### Finding the number of layers that gives SnSe2 (CdI2 type) a chosen minimum direct gap

This section determines the number of layers that brings the minimum direct gap of SnSe2 (CdI2 type) to 0.828 eV within 0.010 eV. The calculations use PBE+D3(BJ) in VASP 6.6.1. Our calculations admit no settings other than 1, 2, 3 and 5 layers.

The first run, at 1 layer, gives 1.112 eV. With the first run at the outermost setting and its value too high, all remaining settings lie on a single side. The calculation therefore continues with 3 layers, which yields 0.919 eV. The last change points the right way without reaching the target, so we push on to 5 layers. There we find 0.833 eV. With this value inside the tolerance, the search stops. It takes three runs in all.